**Adjusting biaxial strain in the (0001) plane to reach a chosen band gap in GaS (P-6m2)**

For GaS (P-6m2), I searched for the biaxial strain in the (0001) plane that brings the band gap to 1.4 eV ± 0.1 eV. All runs used r2SCAN+D3(BJ) in GPAW. Calculations can be carried out at -1.5, 0, +1.5 and +3 % and at no other setting.

I started at 0 % and obtained 1.9 eV. The value is above the target. To find the direction, I tried -1.5 %, which gave 2.1 eV. The linear estimate from the two latest runs is +3.7 %. Taking the nearest setting, +3 %, I obtained 1.4 eV. The result lies within the tolerance of the target, so no further runs are needed.